Which of 13 crystals with the fluorite structure has a longitudinal speed of sound of 4.2 km/s, within 0.2 km/s? We calculate the longitudinal speed of sound one candidate at a time with PET-OMAD-S in UPET. Earlier calculations give the mean nearest-neighbour distance of each candidate, listed below.

| candidate | mean nearest-neighbour distance (Å) |
|---|---|
| HgF2 | 2.40 |
| BaF2 | 2.67 |
| ScH2 | 2.05 |
| SrCl2 | 2.99 |
| ZrO2 | 2.19 |
| PbCl2 | 3.00 |
| BaCl2 | 3.14 |
| PbF2 | 2.55 |
| PtSn2 | 2.79 |
| PdSn2 | 2.79 |
| CaH2 | 2.32 |
| PdSi2 | 2.49 |
| CaCl2 | 2.87 |

We are guided by a trend from earlier results for crystals with the fluorite structure: a larger mean nearest-neighbour distance mostly comes with a lower longitudinal speed of sound.

The first candidate is CaCl2, with a longitudinal speed of sound of 4.9 km/s.

The value is above the target. The next candidate should have a larger mean nearest-neighbour distance. SrCl2 has 2.99 Å, and it gives 4.2 km/s.

This is the crystal we were after, which completes the search.